**Finding the strain along [010] under uniaxial stress that gives SiO2 (C222_1) its target volume per atom**

At which strain along [010] under uniaxial stress does the volume per atom of SiO2 (C222_1) hit 15.60 Å³, within 0.02 Å³? We find out by running PBEsol calculations in the unnamed plane-wave code. Keep in mind that the calculations can only be done at 0, +1.5, +3 and +4.5 %.

The first run, at 0 %, gives 15.30 Å³.

So far the result is too low. We know that stretching a crystal usually gives it more volume, so that points to +3 % as the next setting. It gives 15.61 Å³.

Good enough: it is inside the tolerance band around 15.60 Å³, so no further runs are needed.

Exactly 15.60 Å³ would fall at about +2.90 %, going by interpolation between the runs.